Runs with HSE06@PBE in GPAW determine at which biaxial strain in the (001) plane the band gap of Ga2AsP (P-4m2) comes to 1.330 eV, within 0.020 eV. All structures had been relaxed with PBE before these calculations. Results can be obtained for -1.6, -0.8, 0, +0.8 and +1.6 %, but not for intermediate or other settings.

We start at -1.6 % and obtain 1.686 eV. With the value of the first run too high at the extreme setting, the search can proceed in one direction only. It continues with 0 %, giving 1.585 eV. The direction was right, the step too short. A run further on, at +0.8 %, gives 1.467 eV. By linear estimate from the last two runs, the target lies at about +1.73 %. The run at +1.6 %, the nearest setting available, gives 1.329 eV. This lies within the tolerance, and the search is complete.

All runs described above, in the order performed:

| strain (%) | band gap (eV) |
|---|---|
| -1.6 | 1.686 |
| 0 | 1.585 |
| 0.8 | 1.467 |
| 1.6 | 1.329 |